Among 11 crystals that contain copper, I look for a density of 8.6 g/cm³ within 0.2 g/cm³. Each candidate is calculated in turn with PBE in SIESTA 5.4.2. Each candidate's mean atomic mass is known in advance, as listed in the following table.

| candidate | mean atomic mass (u) |
|---|---|
| Cu7SiGe (P3m1) | 61 |
| CuPd5Sn2 (Pmm2) | 104 |
| Cu2P2O7 (C2/m) | 27 |
| NiCu2Ag (P4mm) | 73 |
| Cu3Ru (Fm-3m) | 73 |
| Mg4CuSe5 (I4/mmm) | 56 |
| Al3InNi2Cu2 (I4mm) | 55 |
| Li2CuSb (F-43m) | 50 |
| Al4Ni3Cu2Ru (P3m1) | 51 |
| ZnCu (R-3m) | 64 |
| Cu3Ge (Pmmn) | 66 |

Since earlier results for crystals that contain copper mostly pair a higher mean atomic mass with a higher density, I use the mean atomic mass to pick which candidate to try.

I begin with Cu2P2O7 and find a density of 4.0 g/cm³. The result falls short of the target. I therefore choose Cu3Ge, whose mean atomic mass is higher at 66 u, and obtain 8.5 g/cm³. This crystal is the one sought, as its value is close enough to 8.6 g/cm³ to meet the tolerance.